**Search over share of Ir replaced by Rh for a target volume per atom in AlIr (CsCl type)**

Using PBEsol in VASP 6.6.1, we searched for the share of Ir replaced by Rh that brings the volume per atom of AlIr (CsCl type) to 13.26 Å³, with a tolerance of 0.01 Å³. Only the settings 0, 25, 50, 75 and 100 % were available for runs, and no values between them have been computed.

The first run, at 25 %, gave 13.32 Å³. Since the value was above the target and one run alone gave no indication of direction, we tried 0 % next and obtained 13.37 Å³. The last two runs, joined by a straight line, point to about 55 %. At 50 %, the nearest setting we could use, the calculation gave 13.26 Å³. That is close enough to the target of 13.26 Å³, and no further runs were needed.